We ask at which biaxial strain in its plane the film height of GeBiSbTe4 (single layer) reaches 11.05 Å, within 0.03 Å, and answer this with calculations using PBE in GPAW 26.7.0. Runs are available at 0, +1.2, +2.4 and +4.8 % and at no other settings.

Starting at +1.2 %, we find 11.15 Å. The first value is too high, but the way down is not yet clear. A run at +2.4 % gives 11.03 Å. This is within the tolerance of the target value, so the search ends.